Calculations with LAK, run in VASP 6.6.1, are used to find the pressure that gives SrTi2PbO6 (P4/mmm) a band gap of 2.503 eV within 0.009 eV. Only the settings 0, 3, 6, 9 and 12 GPa are available for runs.

The initial run at 0 GPa gives a value of 2.405 eV. The first value, obtained at the extreme setting, falls short of the target. Only one side is left open, and the next run, with 3 GPa, gives 2.454 eV. Drawing a straight line through the last two results places the target at about 6.0 GPa. The run is made at 6 GPa, the nearest setting, and gives 2.501 eV. This is within the tolerance, and the search ends here.